At which share of In replaced by Ga does the elastic constant C33 of AlIn3O6 (R3) come to 240.79 GPa, within 2.00 GPa? This is determined with PBEsol in the unnamed code. No settings other than 0, 33.3, 66.7 and 100 % were considered in the runs.

A first run at 66.7 % gives 315.84 GPa. With the value too high and only one run available, the direction is unknown. A second run is therefore made at 33.3 %, giving 245.21 GPa. The last step went the right way but not far enough, so 0 %, further on, is tried next. It gives 240.16 GPa. The target is thus met within the tolerance after three runs. For exactly 240.79 GPa, interpolation between the runs suggests a setting of about 4.2 %.